# Search over biaxial strain in the (0001) plane for a specified minimum direct gap of Ga4In4Se7S (P3m1)

Target for this series: a minimum direct gap of 1.344 eV for Ga4In4Se7S (P3m1), within 0.030 eV, by adjusting the biaxial strain in the (0001) plane. Calculations are done with HSE06@PBE in GPAW 26.7.0. All calculations start from geometries relaxed with r2SCAN+D3(BJ). The accessible settings are limited to -1.5, -0.75, 0, +0.75 and +1.5 %, and the answer is therefore confined to these values.

At 0 %, the result was 1.188 eV. As the value is too low and the direction is not yet known, a second point was calculated at +1.5 %. The result was 0.893 eV.

According to a linear estimate based on the last two runs, the target lies at about -0.79 %. The nearest possible setting is -0.75 %, and it gave 1.346 eV. The result agrees with the target of 1.344 eV within the tolerance, so no further runs are needed. The search took three runs.